For MnFe2 (C2/m), a density of 8.507 g/cm³ is wanted, within 0.010 g/cm³. The strain along [001] under uniaxial stress that gives it is found from MACE-MPA-0 calculations in MACE. No settings other than -1.2, 0, +1.2 and +2.4 % can be used for the runs.

The starting point is 0 %. There, 8.652 g/cm³ is found. The present value is too high. The side to search is set by a known relation: stretching a crystal usually lowers its density. Accordingly +1.2 % is used. It yields 8.580 g/cm³. From a linear estimate, the target is expected near +2.4 %. So +2.4 % is used, as the closest setting. The result is 8.508 g/cm³. With this, the tolerance is met after three runs. No further runs are made.